From 10 crystals of space group P4mm that contain oxygen, find one with a maximum zone-centre phonon frequency without LO shift of 447.24 cm⁻¹, to within 20.00 cm⁻¹. Candidates are calculated singly with MACE-MPA-0 in MACE. The mean nearest-neighbour distance of each candidate is known from earlier calculations:

| candidate | mean nearest-neighbour distance (Å) |
|---|---|
| Th2SbIO2 | 2.700 |
| Mg2ZnCuO4 | 2.123 |
| AlCuO2 | 1.916 |
| HfTi2Pb3O9 | 2.037 |
| Th2AsIO2 | 2.628 |
| Th2PIO2 | 2.627 |
| VBiO3 | 2.055 |
| Rb3K3Ag2O2 | 2.928 |
| Th2BiIO2 | 2.710 |
| Ti2SnPbO6 | 1.981 |

Guide for the choice: in earlier results for crystals of space group P4mm that contain oxygen, the maximum zone-centre phonon frequency without LO shift is mostly lower where the mean nearest-neighbour distance is larger. The first candidate is AlCuO2, with a maximum zone-centre phonon frequency without LO shift of 718.54 cm⁻¹. Above the target: a larger mean nearest-neighbour distance is needed, and Th2PIO2, at 2.627 Å, gives 464.34 cm⁻¹. Since this result meets the target within the tolerance, this crystal is the answer.